## Finding the biaxial strain in the (001) plane that gives Ti2NbCo8Cu (Pmm2) a specified density

At which biaxial strain in the (001) plane does the density of Ti2NbCo8Cu (Pmm2) come to 8.711 g/cm³, within 0.020 g/cm³? Calculations with r2SCAN, carried out in VASP, are used to answer this. Runs are possible at -2, -1, 0, +1 and +2 %, and at no intermediate or other setting.

The first run, at 0 %, gives 8.534 g/cm³. The current value is too low. It is known that stretching a crystal usually lowers its density, so the search continues with -2 %, which yields 8.711 g/cm³. This lies within the tolerance of the target value, and no further runs are needed.